To find the biaxial strain in the (0001) plane at which the density of ZnCdTe2 (P3m1) is 5.61 g/cm³, within 0.01 g/cm³, I ran a series of calculations with r2SCAN in GPAW 26.7.0. I should add that I can only run the calculations at -1, 0, +1 and +2 % and at nothing in between.

My starting point was 0 %, and the result there was 5.69 g/cm³.

Since the value was too high and stretching a crystal usually lowers its density, the sensible next step was +2 %. It gave 5.54 g/cm³.

The last two runs, joined by a straight line, point to about +1.1 %. I ran the nearest setting available, +1 %, which came out at 5.61 g/cm³.

Since this lies within the tolerance, the search was complete after three runs.